Finding the strain along [100] under uniaxial stress that gives AlGaInN3 (Cm) the band gap we want

The question here is at which strain along [100] under uniaxial stress the band gap of AlGaInN3 (Cm) reaches 1.17 eV, within 0.01 eV. We'll answer it with PBE calculations in Quantum ESPRESSO. Keep in mind that the choices are -2.4, -1.2, 0, +1.2 and +2.4 %. We can't do a run at any other setting.

Our first run is at -1.2 %, and it comes out at 1.30 eV. The value is above the target, but one run doesn't tell us which way to move. At -2.4 % we get 1.36 eV.

If you draw a straight line through the last two points, it reaches the target near +1.4 %. So we go to +1.2 %, the closest available, and get 1.17 eV. This is close enough to 1.17 eV, within the tolerance, so the search is done after three runs.